**Tuning the volume per atom of H7C11N (P2_1/c) by pressure**

Which pressure gives H7C11N (P2_1/c) a volume per atom of 8.589 Å³, within 0.060 Å³? This is determined with r2SCAN+D3(BJ) in the unnamed code. Runs are possible only at the following settings: 0, 1, 2 and 4 GPa.

At 0 GPa the result is 9.056 Å³. So far the result is too high, and because pressure lowers the volume per atom, the search moves to 1 GPa: 8.555 Å³. The result is within the tolerance, and the search stops. An interpolation between runs gives about 0.93 GPa for exactly 8.589 Å³.